Screening of crystals that contain oxygen for a set effective electron mass

Here, 13 crystals that contain oxygen are candidates, and the task is to find one whose effective electron mass is 0.776 mₑ, within 0.040 mₑ. Effective electron mass is calculated for each in turn with WC in Quantum ESPRESSO. PBE was used beforehand to relax the crystal structures. Values of the minimum direct gap from earlier calculations are collected below for all candidates.

```
candidate	structure	minimum direct gap (eV)
Ba2TiSnO6	Fm-3m	2.715
LaScO3	P3m1	3.625
ZrHfGe2O8	I-4	3.893
ZrTi3O8	C222	2.225
Ba2ZrTiO6	Amm2	3.126
Ba2TiPbO6	Amm2	1.085
HfAl2PbO6	Imm2	3.324
KHf2BiO6	C2/m	3.207
SiGeSn2O8	Cmm2	1.057
AlGa2InO6	Cm	1.645
LaAlO3	cubic perovskite	3.514
Ba2TiPbO6	Fm-3m	1.324
Ba2HfTiO6	Fm-3m	2.395
```

In earlier results for crystals that contain oxygen, crystals with a larger minimum direct gap mostly show a larger effective electron mass, and the candidates are chosen accordingly. For the first candidate, ZrTi3O8, the result is 0.664 mₑ. Too low. Next comes Ba2TiSnO6, whose minimum direct gap is larger at 2.715 eV, and it gives 0.462 mₑ. Against the rule of thumb, Ba2TiSnO6 lies further from the target, which shows that minimum direct gap alone does not decide. The search continues. LaAlO3 follows, as its minimum direct gap of 3.514 eV is larger and the last result was too low. The result is 0.559 mₑ. Since the result is too low, ZrHfGe2O8 is chosen for its larger minimum direct gap (3.893 eV). It gives 0.789 mₑ. That value lies within the tolerance, and the search among crystals ends here after four runs.